The work function is to be calculated, candidate by candidate, for 13 films that contain nickel until one matches 5.487 eV within 0.060 eV. All runs use r2SCAN in the unnamed code.

The candidates and their mean nearest-neighbour distance, as obtained in earlier calculations, are:

| candidate | crystal structure | film | mean nearest-neighbour distance (Å) |
|---|---|---|---|
| Ni3Sn3Bi(010) | Cm | 8.2 Å | 2.57 |
| LaNi2Ge2(100) | I4/mmm | 8.3 Å | 2.45 |
| Ni3PdSi4(001) | – | 11 Å, Pd at the surface | 2.28 |
| CoNiSi4(10-10) | R-3m | 6.5 Å | 2.27 |
| LaNi2SiSn(100) | I4mm | 4.3 Å | 2.39 |
| Co3Ni5Ru2Si20(11-20) | – | 9 Å, Ru at the surface | 2.30 |
| Al6Ni2CuPt(11-20) | P3m1 | 8.2 Å | 2.42 |
| Al5Ni2Cu5Ag3(100) | – | 8 Å, Ni at the surface | 2.49 |
| NiPdSi2(100) | Pmn2_1 | 6.8 Å | 2.28 |
| NiS(11-20) | R3m | 9.4 Å | 2.19 |
| LaNi2P2(100) | I4/mmm | 4.0 Å | 2.32 |
| NiRuGe2(001) | P2_1 | 9.5 Å | 2.38 |
| NiRuSi4(101) | P4/mmm | 15.9 Å | 2.31 |

Guided by earlier results for films that contain nickel, in which the work function is mostly smaller where the mean nearest-neighbour distance is larger, the search proceeds accordingly.

First, NiPdSi2(100) is calculated, yielding 4.672 eV. Too low: the next candidate needs a smaller mean nearest-neighbour distance. NiS(11-20), at 2.19 Å, yields 5.498 eV. This is the crystal sought, and the search ends after two runs.